### Among crystals that contain sodium: a crystal with a specified Debye temperature

One candidate at a time, the Debye temperature of 11 crystals that contain sodium is calculated with PBEsol in VASP until one comes to 106.0 K within 10.0 K.

The mean atomic mass of each candidate is already known and is listed below.

| candidate | structure | mean atomic mass (u) |
|---|---|---|
| Na4ICl3 | Pm-3m | 40.65 |
| NaHg3 | Cu3Au type | 156.19 |
| KNaAl2Te4 | I422 | 78.31 |
| KNaH2 | P4/mmm | 16.03 |
| CsNa3F4 | Pm-3m | 34.73 |
| Na8SO3 | Pm-3m | 22.00 |
| Na5LiBr2Cl4 | C2 | 35.29 |
| NaZnAs | P4/nmm | 54.43 |
| Cs2NaInF6 | Fm-3m | 51.76 |
| NaLi3Te2 | Pn-3m | 49.84 |
| Na2TaNbO6 | P4/mmm | 41.58 |

Among crystals that contain sodium, a higher mean atomic mass has mostly gone with a lower Debye temperature in earlier results. The choice follows this.

A first calculation, for KNaAl2Te4, gives 187.5 K. Above target. Next is NaHg3, whose mean atomic mass is higher, at 156.19 u. It returns 105.1 K. That matches the target of 106.0 K within the tolerance, so this is the crystal looked for, found after two runs.